The question is which of 13 crystals that contain tungsten has a formation energy of −0.79 eV/atom, to within 0.08 eV/atom. We answer it with PBEsol calculations in VASP 6.6.1, one candidate at a time. The table collects the mean atomic mass of the candidates, which we know before starting.

```json
[
  {"candidate": "VW (Cmmm)", "mean atomic mass (u)": 117.4},
  {"candidate": "W3MoSi8 (P2/m)", "mean atomic mass (u)": 72.7},
  {"candidate": "HfW2SnS8 (C2/m)", "mean atomic mass (u)": 76.8},
  {"candidate": "CdCu2WO4 (I4mm)", "mean atomic mass (u)": 60.9},
  {"candidate": "YAgW2O8 (C2/m)", "mean atomic mass (u)": 57.7},
  {"candidate": "Re2W3 (R-3m)", "mean atomic mass (u)": 184.8},
  {"candidate": "Cu5IrWMo (Amm2)", "mean atomic mass (u)": 98.7},
  {"candidate": "AgW3 (Cmmm)", "mean atomic mass (u)": 164.8},
  {"candidate": "Hf3Ti2WN6 (C2/m)", "mean atomic mass (u)": 74.9},
  {"candidate": "TiWSi4 (Cmmm)", "mean atomic mass (u)": 57.3},
  {"candidate": "Ta3W3C2N (P3)", "mean atomic mass (u)": 125.8},
  {"candidate": "Co5IrWMo (Amm2)", "mean atomic mass (u)": 95.8},
  {"candidate": "W2S3O3 (Fmmm)", "mean atomic mass (u)": 64.0}
]
```

We rely on earlier results for crystals that contain tungsten, in which a higher mean atomic mass mostly accompanies a higher formation energy, to select among the candidates.

Starting with YAgW2O8, we find a formation energy of −2.32 eV/atom.

The value falls short of the target, and we choose AgW3, whose mean atomic mass is higher at 164.8 u. It gives 0.32 eV/atom.

The last two results place the target at a mean atomic mass of about 119.8 u on a straight line. Nearest among the remaining crystals is VW (117.4 u), which gave −0.07 eV/atom.

This is too high, so we turn to a crystal with a lower mean atomic mass: HfW2SnS8, with 76.8 u, gives −0.76 eV/atom.

This crystal is the one sought, and the search ends.